Working out the pressure needed for a given density in Ti4IrW3Si8 (Pm)

We wanted to find the pressure at which Ti4IrW3Si8 (Pm) had a density of 8.764 g/cm³, give or take 0.030 g/cm³. For that we ran PET-OMAD-S in UPET. Only the settings 0, 4, 8 and 12 GPa are admissible for the calculations.

We started at 0 GPa and got 8.573 g/cm³. At this point the value was too low. We knew that pressure raises the density, so we moved to 8 GPa, which gave 8.921 g/cm³. Joining the last two results with a straight line pointed to about 4.4 GPa for the target. The run at 4 GPa, the nearest available setting, gave 8.752 g/cm³. That landed within the tolerance, which ended the search.